I am searching for the thickness of a hydrogen-capped film with (110) faces that brings the ionisation energy of GeSn (zinc blende) to 4.770 eV, within 0.030 eV. Each run is an HSE06 calculation in VASP. Before these runs, the structures were relaxed with PBEsol. Runs are possible at 4.3, 6.5, 8.7 and 10.8 Å and at no other setting.

Run 1 at 4.3 Å: 5.282 eV.

My starting point was already at the end of the range, and the result there was too high. That leaves only one direction to go, so the next run was 8.7 Å, which gave 4.827 eV.

Closer, but not there yet. Going further in the same direction, 10.8 Å gives 4.750 eV.

This is within tolerance, so the search ends after three runs.